Using PBEsol in GPAW, the longitudinal speed of sound of 14 crystals of space group R-3m is calculated one candidate at a time until one lies within 0.20 km/s of 2.93 km/s. The following table gives each candidate with its mean nearest-neighbour distance, taken from earlier calculations.

```
candidate,mean nearest-neighbour distance (Å)
RbYS2,2.8751
TaW2B6,1.9441
KYS2,2.8374
Sr2AsBr,3.1130
Ti2CO,2.1125
LiYS2,2.6943
CdPbSe2,2.8811
ZrHfO4,2.1846
NaYS2,2.7644
RbBiTe2,3.2587
CsBiS2,2.9906
InBiTe2,3.1627
LuHf2B6,2.0511
SnPbSe2,2.9919
```

Since earlier results for crystals of space group R-3m mostly pair a larger mean nearest-neighbour distance with a lower longitudinal speed of sound, the candidates are chosen accordingly.

A first calculation for CsBiS2 gives 3.55 km/s.

This is too high, so a crystal with a larger mean nearest-neighbour distance is next: Sr2AsBr, with a mean nearest-neighbour distance of 3.1130 Å. It gives 3.60 km/s.

Sr2AsBr does not follow the expected trend: its result moved away from the target. Other factors besides the mean nearest-neighbour distance matter, and further candidates are calculated. Being above the target, this calls for a larger mean nearest-neighbour distance. RbBiTe2, at 3.2587 Å, gives 2.81 km/s.

This crystal satisfies the tolerance and is the one looked for, and the search concludes after three runs.